Finding a target transverse speed of sound among crystals that contain titanium

The task here is to find, among 10 crystals that contain titanium, a crystal whose transverse speed of sound is 2.88 km/s within 0.04 km/s. Each candidate is calculated in turn with MACE-MPA-0 in MACE 0.3.16. The mean atomic mass of each candidate is already known and is listed in the table below.

\begin{tabular}{lrr}
\hline
candidate & structure & mean atomic mass (u) \\
\hline
Ti2Zn & P6\_3/mmc & 54 \\
TiNi3Si3Ge & Pm & 48 \\
Ti6C5 & C2/m & 32 \\
Sr2TiMoS6 & I4/m & 51 \\
Ti2AlGaO6 & R3 & 29 \\
NaTiTa2O6 & Fm-3m & 53 \\
LaYTi2O6 & P-3m1 & 42 \\
TiRuO4 & I4\_1md & 35 \\
TiNbIr2O8 & Cmmm & 54 \\
TiCrMoN3 & P3m1 & 40 \\
\hline
\end{tabular}

For crystals that contain titanium, earlier results indicate that the transverse speed of sound is mostly lower where the mean atomic mass is higher. The choice of candidates follows this trend.

We begin with TiCrMoN3, whose transverse speed of sound comes out at 3.07 km/s. To bring the value down, the next candidate is LaYTi2O6, with a higher mean atomic mass, namely 42 u. Its result is 2.98 km/s. The result lies above the target, and we therefore turn to a crystal with a higher mean atomic mass: TiNi3Si3Ge, whose mean atomic mass is 48 u. It gives 2.87 km/s. Since the result falls within the tolerance, the search ends with this crystal.